### Selecting from crystals of space group Fm-3m by their transverse speeds of sound

The search concerns 16 crystals of space group Fm-3m, and the goal is a transverse speed of sound of 2.5 km/s, within 0.1 km/s. With PET-MAD-S 1.6 in UPET 0.3.1, the candidates are calculated one at a time.

Earlier calculations give the volume per atom of each candidate, as listed in the following table.

| candidate | volume per atom (Å³) |
|---|---|
| Cs2LiLaCl6 | 30.74 |
| InAg7 | 17.96 |
| Cs2PtCl6 | 30.68 |
| Ba2YTaO6 | 15.12 |
| Cs2SnPbCl6 | 35.49 |
| Cs2WCl6 | 29.81 |
| Ba2ZrTiO6 | 13.73 |
| Cs2SeBrF6 | 22.63 |
| Cs2SBrF6 | 21.85 |
| BaSrSn6 | 29.72 |
| InPd7 | 15.39 |
| Rb2PtI6 | 40.47 |
| Rb2WCl6 | 27.03 |
| Y6GaInC2 | 23.24 |
| Ba2LaTaO6 | 16.36 |
| Nb3Mo | 17.47 |

Within crystals of space group Fm-3m, earlier results show the transverse speed of sound mostly falling as the volume per atom rises, so that a larger volume per atom points to a lower transverse speed of sound. This guides the selection. The search starts with Rb2WCl6. Its transverse speed of sound is 1.2 km/s. The result lies below the target. The next candidate therefore has a smaller volume per atom, namely InPd7 at 15.39 Å³, and gives 1.9 km/s. This is too low, so a crystal with a smaller volume per atom comes next: Ba2ZrTiO6, with 13.73 Å³. It gives 4.1 km/s. This is too high, so a crystal with a larger volume per atom comes next: Ba2YTaO6, with 15.12 Å³. It gives 3.4 km/s. In this case the search yields no crystal that meets the requirement. According to the calculations and the rule that directed the choice of candidates, the volume per atom sought lies between 15.12 Å³ and 15.39 Å³. None of the untried crystals has a value there. The closest of the results, 1.9 km/s, was obtained for InPd7 in the course of four runs.